**Finding the biaxial strain in the (0001) plane that gives Ca2N (R-3m) a target basal-plane product of resistivity and mean free path**

For Ca2N (R-3m), find the biaxial strain in the (0001) plane that gives a basal-plane product of resistivity and mean free path of 21.95 ×10⁻¹⁶ Ω m², within 0.02 ×10⁻¹⁶ Ω m². Method PBEsol, program VASP 6.6.1. The settings are limited to -1.5, -0.75, 0, +0.75 and +1.5 %.

The first setting, -1.5 %, gives 21.72 ×10⁻¹⁶ Ω m². Too low at the first run, which used the outermost setting. The next run therefore uses 0 % and gives 21.96 ×10⁻¹⁶ Ω m². The target of 21.95 ×10⁻¹⁶ Ω m² is met within tolerance, so the search stops here.